To find which of 12 crystals that contain thallium reaches a band gap of 1.92 eV (within 0.10 eV), I ran PBE0@PBE in GPAW 26.7.0 on one candidate after another. Before these calculations, the geometries had already been relaxed with r2SCAN.

For each candidate I already had the mean atomic mass, shown in this table.

\begin{tabular}{lrr}
\hline
candidate & structure & mean atomic mass (u) \\
\hline
Li2TlSb & Heusler & 85.0 \\
TlAgSe & Pnma & 130.4 \\
Tl2AgBiCl6 & Fm-3m & 93.8 \\
Y2Tl2S3O & Pm & 87.3 \\
Tl2CdSe2O6 & R-3m & 70.5 \\
YTlS2 & R-3m & 89.4 \\
TaTlS3 & Pnma & 96.3 \\
TlAsF6 & R-3 & 49.2 \\
InTlS2 & R-3m & 95.8 \\
TlBO3 & R-3c & 52.6 \\
InTlB2O6 & R-3 & 43.7 \\
TlBiS2 & R-3m & 119.4 \\
\hline
\end{tabular}

For crystals that contain thallium, earlier results show that those with a higher mean atomic mass mostly have a smaller band gap, so I used that to guide the choice.

The first candidate is TlAsF6, and its band gap comes out as 7.02 eV. This is too high, so a crystal with a higher mean atomic mass is next: TlAgSe, with 130.4 u. It gives 1.76 eV. The straight line through the last two points hits the target around a mean atomic mass of 127.9 u. TlBiS2 is closest among the rest, with 119.4 u, and gives 1.41 eV. That result for TlBiS2 goes against the trend, so the mean atomic mass alone doesn't decide it. I continued from this point. To bring the value up, TaTlS3 is chosen for its lower mean atomic mass (96.3 u). Result: 1.88 eV. So this is the crystal I was looking for.